Out of 12 crystals with the cubic Laves structure, we look for a crystal whose degree of spin polarisation near the Fermi level comes to 53.3 %, allowing 2.0 %. Its degree of spin polarisation near the Fermi level is computed candidate by candidate with PBEsol in FLEUR.

We already have the mean atomic mass for all candidates, and it is listed below.

```
candidate  mean atomic mass (u)
GdCd2                    127.36
GdMg2                     68.62
GdNi2                     91.55
ScCo2                     54.27
HfCo2                     98.79
HfFe2                     96.73
ErAl2                     73.74
LuCo2                     97.61
AlCo2                     48.28
Li2Ce                     51.33
Co2W                     100.57
Li2Eu                     55.28
```

Earlier results for crystals with the cubic Laves structure show that those with a higher mean atomic mass mostly have a lower degree of spin polarisation near the Fermi level. This trend guides the choice of which candidate to try next. Taking GdNi2 first, we obtain 2.0 %. That result is too low, so a crystal with a lower mean atomic mass comes next: AlCo2, whose mean atomic mass is 48.28 u. It gives 52.1 %. This is within the tolerance around the target of 53.3 %, so the crystal sought has been found.